For 12 crystals of two elements, HSE06@PBE calculations in GPAW 26.7.0 determine the band gap one crystal at a time until one matches 6.0 eV within 0.2 eV. The calculations start from structures already relaxed with PBEsol.

Below, we list the mean atomic mass that is already known for each candidate.

| candidate | structure | mean atomic mass (u) |
|---|---|---|
| SrF2 | Pnma | 42 |
| NaO | P-62m | 19 |
| BaC2 | C2/m | 54 |
| ZnF2 | rutile | 34 |
| SiSe2 | P3_221 | 62 |
| LiBr | wurtzite | 43 |
| CaCl2 | fluorite | 37 |
| Ga2O3 | Ia-3 | 37 |
| SrSi2 | Pnma | 48 |
| IrAs2 | P2_1/c | 114 |
| SiO2 | P4_12_12 | 20 |
| AgCl | CsCl type | 72 |

Among crystals of two elements, a higher mean atomic mass mostly goes with a smaller band gap, according to earlier results. The search uses this to pick candidates.

1. First, we calculate BaC2 and obtain 3.1 eV.
2. Too low, so we choose SiO2, whose mean atomic mass is lower at 20 u. Its result is 7.4 eV.
3. From a straight line through the last two points, the target lies at a mean atomic mass near 31 u. The nearest remaining crystal, ZnF2 at 34 u, returns 6.1 eV.

This is the crystal the search looks for, so the search stops.